This search looks for the strain along [100] under uniaxial stress at which the mean nearest-neighbour distance of HfTi2C3 (C2/m) equals 2.1841 Å within 0.0007 Å. Each run is a PET-MAD-S 1.6 calculation in UPET. The workflow only runs at a fixed set of settings, so I can choose among -2, -1, 0, +1 and +2 % and no other values.

Starting at -1 %, I get 2.1827 Å.

The value so far is too low. Since stretching a crystal usually moves its atoms apart, I moved to 0 %, which gave 2.1863 Å.

Neither -1 % nor 0 % is close enough, although the target of 2.1841 Å lies between their results and no setting sits between them. The better of the two is -1 % at 2.1827 Å. Drawing a straight line between the two results, I estimate about -0.6 %.